For ScInCu2O4 (P2/m), the aim is a minimum direct gap of 1.61 eV within 0.01 eV, reached by varying the strain along [100] under uniaxial stress. The runs use PBE+U in SIESTA 5.4.2. A relaxation with PBEsol preceded these calculations and supplied the crystal structures. Runs can be carried out at -4.5, -3, -1.5 and 0 %, and at no other setting.

At 0 %, the initial run gives 1.64 eV.
The value from the first run, made at the end of the available range, is too high. The search accordingly moves to the settings that remain on one side, beginning with -1.5 %, which gives 1.61 eV.
This is within the tolerance, and the search ends after two runs.